Finding among crystals that contain calcium a crystal with a target maximum zone-centre phonon frequency without LO shift

Out of 12 crystals that contain calcium, the aim was to find one with a maximum zone-centre phonon frequency without LO shift of 1522 cm⁻¹, allowing 30 cm⁻¹. Candidates were calculated one after another with PET-OMat-S in UPET 0.3.1. Each candidate's mean nearest-neighbour distance had been calculated earlier. The values were as follows.

| candidate | structure | mean nearest-neighbour distance (Å) |
|---|---|---|
| SrCaMg2H8 | P-3m1 | 1.914 |
| CaAl2SiPb | P3m1 | 2.684 |
| CaTlF3 | cubic perovskite | 2.443 |
| Ca2ZrVO6 | P4/mmm | 2.100 |
| Ca2AgAuSb4 | P-4m2 | 3.050 |
| Ca2AgAuP2 | P-6m2 | 2.718 |
| Ca3TeC | Pm-3m | 2.721 |
| BaCaMg4P4 | P2/m | 2.698 |
| CaGe4S5 | I4/mmm | 2.622 |
| CaGaCuP2 | I-4m2 | 2.591 |
| Ca2PbN2 | I4/mmm | 2.316 |
| CaPbBi2 | P4/mmm | 3.490 |

Earlier data on crystals that contain calcium showed a larger mean nearest-neighbour distance mostly paired with a lower maximum zone-centre phonon frequency without LO shift. The next candidate was chosen with this in mind. A first run was made for CaAl2SiPb, giving 330 cm⁻¹. The last value fell short of the target, so SrCaMg2H8, with its smaller mean nearest-neighbour distance of 1.914 Å, was calculated next, giving 1506 cm⁻¹. With the value inside the tolerance around the target of 1522 cm⁻¹, this crystal was the answer, found after two runs.